## TiSnPb2O6 (Pmm2): setting the density by means of biaxial strain in the (001) plane

This section describes a search for the biaxial strain in the (001) plane that brings the density of TiSnPb2O6 (Pmm2) to 8.493 g/cm³, within 0.008 g/cm³. All runs use PBEsol in VASP 6.6.1. The set of admissible settings is restricted to -1.5, -0.75, 0, +0.75 and +1.5 %.

A first calculation is carried out at 0 %. It gives 8.548 g/cm³.

At this stage the result is too high. It is known that stretching a crystal usually lowers its density. The search therefore moves to +1.5 %, where the calculated value is 8.432 g/cm³.

Fitting a straight line to the two most recent runs gives an estimate of about +0.71 %. The nearest setting that can be used is +0.75 %, where the result is 8.495 g/cm³.

The target is met at +0.75 %, where the value is 8.495 g/cm³. This concludes the search after three runs.